The mean nearest-neighbour distance of AlGa3In2N6 (Cm) should come to 1.9876 Å, within 0.0010 Å. The question is which biaxial strain in the (100) plane achieves this. Runs with PBE in VASP 6.6.1 are used to find out. Only -1.2, 0, +1.2 and +2.4 % can be used. Other settings are not available for runs.

At 0 %, the first calculation gives 1.9789 Å.

The value so far is too low. It is known that stretching a crystal usually moves its atoms apart. The next setting is therefore +2.4 %. It gives 1.9947 Å.

A linear estimate from the last two runs points to about +1.3 %. The closest setting that can be used is +1.2 %. The result there is 1.9870 Å.

The result meets the target of 1.9876 Å within the tolerance. The search stops after three runs.